**A screen of crystals that contain germanium by shear modulus**

The search covers 14 crystals that contain germanium, looking for a shear modulus of 39.21 GPa with a tolerance of 3.00 GPa. Each candidate is calculated separately with PET-OMat-S in UPET. Earlier calculations provide the volume per atom of all candidates, as summarized below.

| candidate | structure | volume per atom (Å³) |
|---|---|---|
| TiGeC2 | P6_3mc | 12.881 |
| Zr2HfTiSi4Ge4 | C2 | 16.898 |
| VWSi3Ge | P4mm | 13.728 |
| Ca2Mg2ScHfGe4 | Amm2 | 21.250 |
| CaGe2 | P6_3mc | 24.119 |
| Ni2Ir4Ge3 | Amm2 | 13.958 |
| HfTiSi2Ge2 | C2 | 16.191 |
| Pd4SiGe3 | R3 | 15.788 |
| Ge7Pb | P3m1 | 26.235 |
| PdIrGe2 | Pmc2_1 | 16.270 |
| HfCo6SiGe5 | P6mm | 13.002 |
| TaSi4Ge5 | Cm | 22.931 |
| HfVGe2 | R-3m | 17.776 |
| Pd4Ge2SnPb | P2_1 | 18.749 |

For crystals that contain germanium, earlier results link a larger volume per atom with a lower shear modulus in most cases, which indicates where to look next. Calculation starts with Pd4SiGe3, whose shear modulus comes out at 15.97 GPa. The next candidate, TiGeC2, has a smaller volume per atom of 12.881 Å³, chosen because the last result was too low. Its result is 68.97 GPa. A linear estimate from the last two results places the target near a volume per atom of 14.513 Å³. The closest remaining candidate is Ni2Ir4Ge3 (13.958 Å³), which yields 40.65 GPa. This is the crystal that matches 39.21 GPa, found after three runs.